Calculations with vdW-DF-C09 in SIESTA, one candidate at a time, are used to find which of 11 crystals of three elements has a band gap of 2.834 eV, within 0.100 eV. A relaxation with HSE06 preceded these calculations and provided the crystal structures.

The mean atomic mass is already known for every candidate, as listed below.

| candidate | structure | mean atomic mass (u) |
|---|---|---|
| ZrSn3O8 | Immm | 48 |
| CaWO4 | I4_1/a | 48 |
| Ti3SiO8 | P3m1 | 25 |
| ScVO4 | I4_1/amd | 27 |
| TiSiO4 | P6_3mc | 23 |
| TiSi3O8 | P3m1 | 22 |
| ZrSnO4 | I4_1md | 46 |
| AlGaSe2 | I4/mcm | 64 |
| Mg2PN3 | Cmc2_1 | 20 |
| Ba3Se2S | Immm | 100 |
| CsPbI3 | Pnma | 144 |

We can be guided by a trend seen before in crystals of three elements: those with a higher mean atomic mass mostly have a smaller band gap.

A calculation for TiSiO4 comes first and yields 4.144 eV. Since the value is too high, we look for a higher mean atomic mass. AlGaSe2, at 64 u, gives 0.217 eV. A straight line through the last two results puts the target at a mean atomic mass of about 37 u. Of the remaining crystals, ZrSnO4 comes nearest (46 u), and it gives 2.137 eV. We are below the target, so we move to Ti3SiO8, with a lower mean atomic mass of 25 u. Its result is 3.465 eV. Drawing a straight line through the last two points, we expect the target near a mean atomic mass of 35 u. The closest remaining candidate is ScVO4, at 27 u, which yields 2.666 eV. The last step is to compare the remaining candidates with the range the search now calls for. By the search rule and the results so far, a mean atomic mass between 25 u and 27 u is needed to reach 2.834 eV. None of the untried candidates has one. With five runs made in total, the search ends, and the closest result belongs to ScVO4, with 2.666 eV.